The question is at which share of Y replaced by Al the density of Y3InN4 (Pmmm) reaches 5.761 g/cm³, within 0.050 g/cm³. I answered it with PBEsol calculations in VASP 6.6.1. Runs are limited to 0, 33.3, 66.7 and 100 %, and no other settings are available.

The first run, at 100 %, gives 5.515 g/cm³. That first value was too low, and because it came from the setting at the edge of the range, there's just one direction left to try. 66.7 % came next and gave 5.768 g/cm³. That sits within the tolerance of the target, so no further runs are needed. Total: two runs. Between the calculated settings, interpolation puts exactly 5.761 g/cm³ at around 67.6 %.